For BaSi2 (CdI2 type), the maximum zone-centre phonon frequency without LO shift depends on biaxial strain in the (10-10) plane. Which value gives 425 cm⁻¹, within 1 cm⁻¹? HSE06 calculations in the unnamed code decide. Only a limited set of settings is available. It consists of -1.5, -0.75, 0, +0.75 and +1.5 %.

The search begins at 0 %, with a result of 411 cm⁻¹. The result is too low. One run says nothing about direction. So +0.75 % is tried. The result is 409 cm⁻¹. This step made things worse. A run on the other side, at -0.75 %, gives 418 cm⁻¹. Next comes a linear estimate. The last two runs point to about -1.92 %. At -1.5 %, the closest setting, the result is 425 cm⁻¹. The result matches 425 cm⁻¹ within the tolerance. We stop here.